The aim is to find the biaxial strain in the (0001) plane at which ZrHfNbN3 (P3m1) has a mean nearest-neighbour distance of 2.2367 Å, within 0.0009 Å. Method: PBEsol in VASP 6.6.1. Runs are possible only at the following settings: 0, +0.8, +1.6 and +2.4 %.

The first run, at 0 %, gives 2.2182 Å. So far the result is too low. Because stretching a crystal usually moves its atoms apart, the search moves to +1.6 %, which gives 2.2306 Å. A straight line through the two latest runs points to about +2.39 %. The run at +2.4 %, closest to it, gives 2.2369 Å. This is within the tolerance of the target, so the search ends.